This entry records a search for the biaxial strain in the (001) plane at which CdMoTeO6 (P-42_1m) attains a density of 5.80 g/cm³ to within 0.02 g/cm³, using rev-vdW-DF2 in VASP 6.6.1. Calculations for this entry are available only at -2.4, -1.2, 0, +1.2 and +2.4 %.

A first calculation at 0 % returns 5.64 g/cm³. Given that stretching a crystal usually lowers its density, a result that is too low calls for a move toward -2.4 %. The run there gives 5.81 g/cm³.

The value is close enough to the target of 5.80 g/cm³, which ends the search after two runs. If one interpolates between the runs, the point where the value is exactly 5.80 g/cm³ lies near -2.26 %.